The task is to set the strain along [110] under uniaxial stress so that the volume per atom of CdCu2SnTe4 (I-42m) is 30.246 Å³, give or take 0.020 Å³. We use r2SCAN calculations in VASP. Only the following settings are possible for the runs: 0, +1, +2 and +3 %.

At +3 %, the first run gives 30.609 Å³.

The value so far is too high. We know that stretching a crystal usually gives it more volume. So the next run used +1 %. It gave 30.382 Å³.

From the last two runs, a straight line puts the target near -0.2 %. We use 0 %, which is nearest. This gives 30.258 Å³.

That is close enough to the target of 30.246 Å³. The search stops here.